**Which of the crystals of space group Cm has the wanted minimum direct gap?**

This example searches 10 crystals of space group Cm for a minimum direct gap of 0.54 eV, within 0.08 eV. Using VASP with PBE+D3(BJ), we calculate the candidates one by one. The table below gives the known mean atomic mass of each candidate.

```
candidate    mean atomic mass (u)
AlGaIn2Se6                  80.02
HfSn2Se5S                   93.65
AsPN2Cl4                    34.46
ZrHf2SeS5                   76.39
AlB5P3N3                    18.00
Hf4Se5S3                   100.42
Al2BAsN4                    24.47
Sb3AsTe3Se3                105.99
SbPN2Cl4                    40.32
BiPN2Cl4                    51.22
```

Among crystals of space group Cm, earlier results show a general pattern: where the mean atomic mass is higher, the minimum direct gap is mostly smaller. This helps guide the search. For the first candidate, ZrHf2SeS5, the minimum direct gap is 0.90 eV. This is too high, so a crystal with a higher mean atomic mass comes next: HfSn2Se5S, with 93.65 u. It gives 0.55 eV. That is close enough to 0.54 eV, and the search ends with this crystal.